Dependence of the minimum direct gap of Si3N4 (P6_3/m) on biaxial strain in the (0001) plane

This experiment determines, with r2SCAN in the unnamed plane-wave code, the biaxial strain in the (0001) plane at which Si3N4 (P6_3/m) has a minimum direct gap within 0.01 eV of 4.92 eV. Calculations can be carried out at the following settings only: -2.4, -1.6, -0.8 and 0 %.

The first run is made at 0 % and gives 5.20 eV. The first run used an end setting of the range and its result was too high, so only settings on one side remain. The next is -1.6 %, which gives 5.04 eV. Estimate (straight line through the last two runs): about -2.80 %. Next run at -2.4 %, nearest available. Result: 4.92 eV. With this result inside the tolerance, the search is concluded.